Selecting the strain along [11-20] under uniaxial stress for a given volume per atom in Al2Ga4As3P3 (P3m1)

Calculations with PBEsol in VASP 6.6.1 are used to find the strain along [11-20] under uniaxial stress at which the volume per atom of Al2Ga4As3P3 (P3m1) matches 21.41 Å³, with a tolerance of 0.01 Å³. Runs were possible at -1, -0.5, 0, +0.5 and +1 % only, and the discussion below is confined to these settings.

The search begins at 0 %, where the result is 21.46 Å³.

At -1 %, the calculation gives 21.35 Å³. This setting was selected because the preceding value was too high and because stretching a crystal usually gives it more volume.

The straight line defined by the last two results crosses the target at roughly -0.45 %. The run at -0.5 %, the nearest setting, gives 21.41 Å³.

The result agrees with the target of 21.41 Å³ to within the tolerance, so no further runs are required.